The question was which of 11 crystals that contain zirconium would reach a band gap of 1.991 eV, to within 0.100 eV. To answer it, the band gap was calculated for one candidate after another with PBE, using SIESTA. For each candidate, the mean nearest-neighbour distance was known from earlier calculations. The values were as follows.

```
candidate            mean nearest-neighbour distance (Å)
ZrSiO4 (I4_1/amd)                                   1.73
Zr3HfS8 (C2/c)                                      2.53
BaSrZr2O6 (Amm2)                                    2.26
BaZr3 (Fm-3m)                                       3.26
ZrWO5 (Pmn2_1)                                      1.91
LiZr (CsCl type)                                    2.91
Sr2ZrNbO6 (P4/mmm)                                  2.21
BaSrZrSnO6 (P4/mmm)                                 2.25
ZrTiSi2O8 (I-4m2)                                   1.72
CaZrGa2Pb2 (Amm2)                                   2.95
Sr2ZrSnO6 (Pmm2)                                    2.22
```

Since earlier results for crystals that contain zirconium mostly paired a larger mean nearest-neighbour distance with a smaller band gap, this was used to decide which candidate to try.

The search began with LiZr. Its band gap came out as 0.000 eV.

This was too low, so a crystal with a smaller mean nearest-neighbour distance was chosen next: Sr2ZrSnO6, whose mean nearest-neighbour distance was 2.22 Å. It gave 1.972 eV.

This matched the target of 1.991 eV, and the search was stopped.